Which of 11 crystals of space group Cmmm has a maximum zone-centre phonon frequency without LO shift of 180 cm⁻¹, within 10 cm⁻¹? We calculate the maximum zone-centre phonon frequency without LO shift of one candidate at a time with PET-MAD-S 1.6 in UPET 0.3.1.

From earlier calculations, the volume per atom of each candidate is known. The values are as follows.

\begin{tabular}{lr}
\hline
candidate & volume per atom (Å³) \\
\hline
AgMo & 16.53 \\
MoTe2Se9 & 37.99 \\
Hf3MoN4 & 11.23 \\
PbBrCl & 36.10 \\
HfSn2Pb3S9 & 25.20 \\
CsAsI4 & 50.39 \\
Rb2YTe2F & 33.37 \\
Al7Ir & 14.86 \\
HfTiC2 & 12.36 \\
Al4CuPt & 16.63 \\
CsSbI4 & 54.90 \\
\hline
\end{tabular}

Earlier results for crystals of space group Cmmm show that those with a larger volume per atom mostly have a lower maximum zone-centre phonon frequency without LO shift. This trend guides the choice of candidates.

We begin with HfTiC2, which gives 652 cm⁻¹. That is too high, so we pick a crystal with a larger volume per atom: CsSbI4, with 54.90 Å³. It gives 143 cm⁻¹. A straight line through the last two results puts the target at a volume per atom of about 51.81 Å³. Of the remaining candidates, CsAsI4 comes nearest with 50.39 Å³, and it gives 184 cm⁻¹. That matches the target of 180 cm⁻¹, and the search ends after three runs.